### Matching a set minimum direct gap among films that contain oxygen

Among 13 films that contain oxygen, the search looks for a minimum direct gap of 1.368 eV, within 0.100 eV. Each candidate is calculated in turn with PBE in VASP 6.6.1.

For each candidate, the mean nearest-neighbour distance from earlier calculations is as follows.

```
candidate        crystal structure                    film  mean nearest-neighbour distance (Å)
MgSiO3(001)                   Pnma                   9.7 Å                                1.825
MgCO3(110)                    Pnma                   9.4 Å                                1.440
AlInO3(11-20)                  R3c                   5.2 Å                                1.928
NaBiO2(001)                   C2/c                   7.2 Å                                2.217
InCuO2(11-20)                 R-3m                   8.4 Å                                1.922
HfTiO4(110)               I4_1/amd                   7.2 Å                                1.879
HfSiO4(110)               I4_1/amd                   9.4 Å                                1.726
Cd2SiO4(010)                  Pbam                  14.6 Å                                1.940
SrCO3(110)                    Pnma                   5.6 Å                                1.515
Cs2O(11-20)                   R-3m                   4.2 Å                                2.668
ScAl2GaO6(0001)                  –  9 Å, Sc at the surface                                1.893
NbAlO4(100)                   C2/m                  11.7 Å                                1.871
CdO(110)               zinc blende                   5.5 Å                                2.142
```

Among films that contain oxygen, a larger mean nearest-neighbour distance has mostly gone with a smaller minimum direct gap in earlier results, and the choice follows this. The search starts with Cs2O(11-20), which gives 0.740 eV. To bring the value up, NaBiO2(001) follows, whose mean nearest-neighbour distance of 2.217 Å is smaller. Result: 1.350 eV. This crystal is the one looked for, found after two runs.